### Which of the crystals that contain barium has the wanted band gap

The goal is a band gap of 4.12 eV, with a tolerance of 0.20 eV, among 8 crystals that contain barium. We work through them one by one with HSE06@PBE calculations in GPAW. The structures weren't relaxed again. They had been relaxed with PBEsol before. The table gives the mean atomic mass for each candidate, which we have already.

<table>
<tr><th>candidate</th><th>structure</th><th>mean atomic mass (u)</th></tr>
<tr><td>Ba2GeTe3</td><td>P-3m1</td><td>121.68</td></tr>
<tr><td>BaMgZrHfO6</td><td>Pmmm</td><td>52.73</td></tr>
<tr><td>Ba5Ta2Nb2O15</td><td>P-3m1</td><td>61.43</td></tr>
<tr><td>BaMg2F6</td><td>P-3m1</td><td>33.33</td></tr>
<tr><td>Ba2ZnAs2</td><td>Ibam</td><td>97.98</td></tr>
<tr><td>BaSrMgTeO6</td><td>F-43m</td><td>47.28</td></tr>
<tr><td>BaPbTe2</td><td>P4/mmm</td><td>149.93</td></tr>
<tr><td>Ba2SrSn3O9</td><td>P4/mmm</td><td>57.49</td></tr>
</table>

The choice is guided by earlier results for crystals that contain barium, in which a higher mean atomic mass mostly came with a smaller band gap. So we try BaPbTe2 first, and the band gap is 1.52 eV. The result is below the target, so we pick a crystal with a lower mean atomic mass, namely Ba2ZnAs2 at 97.98 u, and get 1.19 eV. The rule of thumb doesn't hold for Ba2ZnAs2: the result got further from the target, so other things matter besides the mean atomic mass. We're under the target, so the next candidate should have a lower mean atomic mass. BaSrMgTeO6 has 47.28 u, and it comes out at 4.03 eV. That meets the target of 4.12 eV within the tolerance, so this crystal is the answer. The search took three runs.